Out of 12 crystals of three elements, one with a maximum zone-centre phonon frequency without LO shift of 347 cm⁻¹ is sought, within 20 cm⁻¹. Each candidate is calculated in turn with MACE-MPA-0 in MACE.

Known values of the mean nearest-neighbour distance, from earlier calculations, are listed for each candidate below.

| candidate | mean nearest-neighbour distance (Å) |
|---|---|
| Ni3RuSi8 (P4/mmm) | 2.363 |
| MgSnP2 (I-42d) | 2.536 |
| CrGaO3 (R3c) | 1.951 |
| Cu3Pd3Sn2 (R-3m) | 2.681 |
| Co4Ni5Mo3 (P4/mmm) | 2.523 |
| LaGdO3 (P3m1) | 2.365 |
| InAsO3 (R3m) | 1.889 |
| BaCuO2 (Cmmm) | 2.179 |
| Ag3Pt3Si2 (Pmmm) | 2.698 |
| Ti4NbN5 (I4/mmm) | 2.088 |
| FeNi3Si4 (R3) | 2.325 |
| TaW2N3 (P-62m) | 2.183 |

Among crystals of three elements, a larger mean nearest-neighbour distance mostly goes with a lower maximum zone-centre phonon frequency without LO shift, according to earlier results. The search uses this as a guide.

Ti4NbN5 is calculated first. The result is 536 cm⁻¹. The value lies above the target, so the next candidate needs a larger mean nearest-neighbour distance. LaGdO3, with 2.365 Å, gives 458 cm⁻¹. Too high. The search moves to a larger mean nearest-neighbour distance and takes MgSnP2 (2.536 Å). Its result is 343 cm⁻¹. This crystal meets the target, which ends the search after three runs.